Among 11 crystals of the Cu3Au type, we seek a lattice parameter a of 4.244 Å, allowing a deviation of 0.060 Å. Calculations with PBE in VASP proceed one candidate at a time.

The following table lists the mean atomic mass of each candidate, which is known beforehand.

```json
[
  {"candidate": "Mg3B", "mean atomic mass (u)": 20.9},
  {"candidate": "Ba3Cd", "mean atomic mass (u)": 131.1},
  {"candidate": "TaI3", "mean atomic mass (u)": 140.4},
  {"candidate": "KTi3", "mean atomic mass (u)": 45.7},
  {"candidate": "RuAs3", "mean atomic mass (u)": 81.5},
  {"candidate": "PtSe3", "mean atomic mass (u)": 108.0},
  {"candidate": "TiBr3", "mean atomic mass (u)": 71.9},
  {"candidate": "Ru3S", "mean atomic mass (u)": 83.8},
  {"candidate": "HfB3", "mean atomic mass (u)": 52.7},
  {"candidate": "RhTe3", "mean atomic mass (u)": 121.4},
  {"candidate": "Ni3O", "mean atomic mass (u)": 48.0}
]
```

Earlier results for crystals of the Cu3Au type show that those with a higher mean atomic mass mostly have a larger lattice parameter a. This guides the choice of candidates.

We take TaI3 first and obtain a lattice parameter a of 4.868 Å. We are above the target and move to PtSe3, whose mean atomic mass of 108.0 u is lower. This gives 4.243 Å. The result meets the target of 4.244 Å, so this crystal is the one sought.